We seek the pressure that brings the density of PtGe (Pnma) to 14.32 g/cm³. The tolerance is 0.04 g/cm³. Calculations use r2SCAN in the unnamed code. Calculations are available only at 0, 0.3, 0.7, 1.5, 3, 7.5 and 10 GPa.

A first run at 0 GPa yields 13.54 g/cm³. Because pressure raises the density, a result that is too low points to 1.5 GPa. That setting gives 13.66 g/cm³. A linear estimate from the last two runs gives about 9.75 GPa. We run at 10 GPa, the closest setting, and obtain 14.29 g/cm³. This value is close enough to 14.32 g/cm³. The search is complete after three runs.